## Finding the biaxial strain in the (0001) plane that gives GaInTeSe (R3m) a wanted maximum zone-centre phonon frequency without LO shift

Using PBE+D3(BJ) in VASP 6.6.1, the maximum zone-centre phonon frequency without LO shift of GaInTeSe (R3m) is calculated at several values of the biaxial strain in the (0001) plane until it comes to 254 cm⁻¹, within 1 cm⁻¹. The available settings are -2.4, -1.2, 0, +1.2 and +2.4 %. Runs at other values are not possible.

We start at 0 % and obtain 250 cm⁻¹. Too low. One run alone does not tell which way to move, so a second run follows at +1.2 %, giving 246 cm⁻¹. From the last two results, a straight line meets the target at roughly -1.2 %. The run at -1.2 %, the closest available, gives 254 cm⁻¹. Since this lies within the tolerance, the setting is accepted and the search ends.

All runs from this search are collected below in the order they were carried out.

```
strain (%)  max. phonon at Γ, no LO shift (cm⁻¹)
0                                            250
1.2                                          246
-1.2                                         254
```